Finding the biaxial strain in the (001) plane that gives AlRu (CsCl type) the wanted product of resistivity and mean free path

Here we search for the biaxial strain in the (001) plane at which the product of resistivity and mean free path of AlRu (CsCl type) equals 5.55 ×10⁻¹⁶ Ω m² to within 0.01 ×10⁻¹⁶ Ω m², using PBE in VASP. We can only run the calculation at -3, -2, -1 and 0 %.

Our first run is at 0 % and gives 5.65 ×10⁻¹⁶ Ω m². A first run at the outermost setting gave a value that was too high. The only way to go from there is toward the other end, so we tried −2 % next and got 5.57 ×10⁻¹⁶ Ω m². That moved in the right direction, though not far enough. The next run is at −3 %, further on, and gives 5.55 ×10⁻¹⁶ Ω m². That is within the tolerance, so the search stops here.